Problem: which of 8 crystals of space group I-4m2 that contain iodine has a band gap of 1.710 eV, within 0.050 eV? The band gap is calculated with PBEsol in GPAW 26.7.0, one candidate at a time. The mean nearest-neighbour distance of each candidate is known from earlier calculations:

| candidate | mean nearest-neighbour distance (Å) |
|---|---|
| MgScSe2I | 2.65 |
| MgScS2I | 2.55 |
| CsRbSnI2Br4 | 2.96 |
| ScPbSe2I | 2.76 |
| CsRbSnI6 | 3.13 |
| ScGeSe2I | 2.67 |
| MgScTe2I | 2.82 |
| ScSnSe2I | 2.73 |

Since earlier results for crystals of space group I-4m2 that contain iodine mostly pair a larger mean nearest-neighbour distance with a smaller band gap, this trend directs the search.

For ScGeSe2I, the first candidate, the calculation gives 0.844 eV.

Since the value is too low, the search moves to a smaller mean nearest-neighbour distance. The choice is MgScS2I (2.55 Å), which gives 2.033 eV.

Too high. Next is MgScSe2I, chosen for its larger mean nearest-neighbour distance of 2.65 Å, and it gives 1.706 eV.

Match found. The search is complete after three runs.